## Screening crystals that contain hafnium by maximum zone-centre phonon frequency without LO shift

Among 12 crystals that contain hafnium, the aim is to find one with a maximum zone-centre phonon frequency without LO shift of 306 cm⁻¹, within 20 cm⁻¹, by calculating the maximum zone-centre phonon frequency without LO shift with optB88-vdW in CP2K for one candidate after another. Values of the volume per atom for all candidates are available from earlier calculations and appear below.

| candidate | volume per atom (Å³) |
|---|---|
| HfPtS4 (P2/m) | 20.8 |
| HfWSe4 (Cm) | 23.2 |
| HfSiGe (Fdd2) | 17.4 |
| Zr3HfSe8 (P-3m1) | 25.8 |
| HfTiNbN3 (P3m1) | 10.7 |
| Hf3Te5Se (R3) | 30.9 |
| HfSiC2 (P3m1) | 13.1 |
| ZrHfO4 (P-4m2) | 11.2 |
| Hf2Au (I4/mmm) | 20.4 |
| HfWN2 (P-6m2) | 10.9 |
| HfNiSn (half-Heusler) | 19.3 |
| HfPtSe2S2 (Pm) | 22.1 |

Earlier results for crystals that contain hafnium show that those with a larger volume per atom mostly have a lower maximum zone-centre phonon frequency without LO shift, which guides the choice among these candidates.

Calculated first, HfWSe4 gives 246 cm⁻¹. The value falls short, so the choice falls on a smaller volume per atom: HfPtS4 (20.8 Å³) yields 341 cm⁻¹. A straight line through the last two results puts the target at a volume per atom of about 21.7 Å³. Of those left, HfPtSe2S2 comes nearest (22.1 Å³), and it gives 321 cm⁻¹. The crystal thus meets the target within the tolerance, and the search ended.